## Adjusting share of Pd replaced by Bi to reach a set distance to the site's neighbours for PdTe (NiAs type)

This report covers a search for the share of Pd replaced by Bi that gives PdTe (NiAs type) a distance to the site's neighbours of 3.047 Å within 0.003 Å, based on r2SCAN calculations in the unnamed plane-wave code. Runs can only be made at the following settings: 0, 4.17, 6.25 and 12.5 %.

At 0 %, the first calculation yields 2.823 Å. With 6.25 %, the next run gives 3.049 Å. This follows from the first run, which used the outermost setting and returned a value that was too low, so only one side of the range was left to search.

This is within tolerance of the target, and the search ends. Exactly 3.047 Å would correspond to about 6.19 %, by interpolation between runs.